This memo records a search for the share of Se replaced by Te at which GaAuGeSe4 (I-4) reaches a formation energy of -0.181 eV/atom, give or take 0.007 eV/atom. All runs use PBE in GPAW. For this check, calculations are possible at 0, 25, 50, 75 and 100 % only, and I cannot add intermediate settings.

A first calculation at 0 % yields -0.326 eV/atom. I began at one end of the available settings. The value was too low, so the only settings left to try were on one side, and I continued with 50 %. It gave -0.245 eV/atom. A straight line through the last two runs reaches the target at about 90 %. The nearest available setting is 100 %, which gives -0.178 eV/atom. This is close enough to the target of -0.181 eV/atom, and the search ends after three runs.